For AlP (zinc blende), we search for the strain along [110] under uniaxial stress at which the volume per atom equals 20.69 Å³ within 0.02 Å³. All runs use rSCAN in GPAW. Runs are possible at -1, 0, +1 and +2 %, and at no other setting.

The search begins at 0 %, which gives 20.48 Å³. We know that stretching a crystal usually gives it more volume. With the current value too low, this points to +2 %, which yields 20.68 Å³. We accept this result, since it falls within the tolerance around the target 20.69 Å³. The search ends after two runs.